The question here is which thickness of a film with (11-20) faces gives ZnAlPS (R3m) a band gap of 1.132 eV, to within 0.030 eV. Calculations with PBEsol, run in VASP 6.6.1, are used to answer it. We can perform runs at 5.7, 9.6, 13.4 and 17.2 Å, but at no other settings.

At 17.2 Å, the starting point, the calculation gives 1.751 eV. The value obtained at the extreme setting used first is too high. This leaves only the settings on one side to be examined, beginning with 13.4 Å, for which the calculation gives 1.686 eV.

The direction was right and the step too short, so 9.6 Å is tried next and yields 1.677 eV. The last step was not yet far enough. The next setting, 5.7 Å, lies beyond it and gives 1.152 eV. That is within the tolerance, and no further run is needed.